At what biaxial strain in the (110) plane does the mean nearest-neighbour distance of B2AsN (P-4m2) reach 1.7682 Å, to within 0.0008 Å? We answer this with PBEsol calculations in VASP. Since calculations could be done at -1, -0.5, 0, +0.5 and +1 % only, the question must be answered among these values.

Starting at +0.5 %, we find 1.7767 Å.

-0.5 % is the next choice: the value is too high, and stretching a crystal usually moves its atoms apart. It yields 1.7686 Å.

We have thus reached 1.7682 Å within the tolerance, and the search finishes here.